For Ta2SiGe4Pb (P-42m), the aim is a volume per atom of 26.57 Å³, within 0.03 Å³. The biaxial strain in the (001) plane is varied, and each setting is calculated with PBE in GPAW. Runs can be carried out at -2, -1, 0, +1 and +2 %, and at no other setting.

The search begins at 0 %, which yields 26.74 Å³. So far the value is too high. The relevant fact is that stretching a crystal usually gives it more volume. Accordingly, -1 % is tried next. Its result is 26.56 Å³. With 26.56 Å³ at -1 %, the target is met. The search ended after two runs.